**On the thickness of a hydrogen-capped film with (111) faces required for a given ionisation energy of Sn (diamond)**

At which thickness of a hydrogen-capped film with (111) faces does the ionisation energy of Sn (diamond) come to 4.51 eV, within 0.02 eV? Calculations with revPBE+D3(BJ), carried out in GPAW 26.7.0, are used to answer this. The geometries used here come from a relaxation carried out beforehand with PBEsol. Runs are possible at 3.8, 7.5, 11.3 and 15.1 Å, and at no intermediate or other setting.

At 3.8 Å, the first calculation yields 4.86 eV.

The first run, at the extreme setting, gave a value that was too high, which leaves only one direction open. The run at 7.5 Å comes next and yields 4.63 eV.

The change was in the right direction but too small. Moving further, to 15.1 Å, gives 4.47 eV.

The target lies between the results at 7.5 Å and 15.1 Å, so the next run is made at 11.3 Å, which lies between them. It gives 4.52 eV.

The target is thus met within the tolerance, and the search concludes after four runs.